# Finding the strain along [111] under uniaxial stress that gives LiTi4CuS8 (F-43m) the wanted transverse strain

At which strain along [111] under uniaxial stress does LiTi4CuS8 (F-43m) have a transverse strain of 0.326 %? We accept a deviation of 0.070 %. The calculations use PET-OMAD-S in UPET 0.3.1. Only the settings -2, -1, +1 and +2 % can be used for the runs.

Run 1 is at +1 %. We get -0.334 %. The value so far is too low. Since a crystal that is stretched in one direction usually shrinks across it, we move to -1 %. It gives 0.329 %.

This lies within the tolerance. The search took two runs. Between the runs, interpolation gives exactly 0.326 % at about -0.99 %.